Among 10 films that contain aluminium, I looked for one with an ionisation energy of 5.72 eV to within 0.06 eV, running PBEsol in GPAW on one candidate after the other.

Here is the band gap of each candidate, taken from earlier calculations:

```json
[
  {"candidate": "AlIn5As6(010)", "crystal structure": "Cm", "film": "19.1 Å", "band gap (eV)": 0.534},
  {"candidate": "VAlC2(11-20)", "crystal structure": "R3m", "film": "9.8 Å", "band gap (eV)": 0.756},
  {"candidate": "AlIn3P4(11-20)", "crystal structure": "P3m1", "film": "10.2 Å", "band gap (eV)": 1.466},
  {"candidate": "AlInB2Sb4(010)", "crystal structure": "Cm", "film": "8.1 Å", "band gap (eV)": 0.325},
  {"candidate": "Al2BAs3(010)", "crystal structure": "–", "film": "11 Å, As at the surface", "band gap (eV)": 0.570},
  {"candidate": "Al2SbAs(11-20)", "crystal structure": "R3m", "film": "10.5 Å", "band gap (eV)": 0.430},
  {"candidate": "Li2AlCuAs2(11-20)", "crystal structure": "R3m", "film": "8.3 Å", "band gap (eV)": 0.472},
  {"candidate": "AlGaIn2As4(010)", "crystal structure": "Cm", "film": "10.4 Å", "band gap (eV)": 0.762},
  {"candidate": "LiAlS2(11-20)", "crystal structure": "R3m", "film": "11.3 Å", "band gap (eV)": 2.158},
  {"candidate": "AlInO3(11-20)", "crystal structure": "R3c", "film": "10.3 Å", "band gap (eV)": 1.849}
]
```

In earlier results for films that contain aluminium, the band gap and the ionisation energy mostly rise together. A larger band gap therefore points to a higher ionisation energy, and that guides the choice.

Starting with Al2SbAs(11-20), the calculated ionisation energy is 5.01 eV. Too low. The next candidate is AlGaIn2As4(010), whose band gap is larger at 0.762 eV, and it gives 5.02 eV. That is too low, so the next pick has a larger band gap: AlInO3(11-20), with 1.849 eV. It gives 6.65 eV. That is too high, so the next pick has a smaller band gap: AlIn3P4(11-20), with 1.466 eV. It gives 5.40 eV. No hit this time. The computed values point to a band gap between 1.466 eV and 1.849 eV for the crystal we are after, and no remaining candidate sits in that range. AlIn3P4(11-20) came closest with 5.40 eV.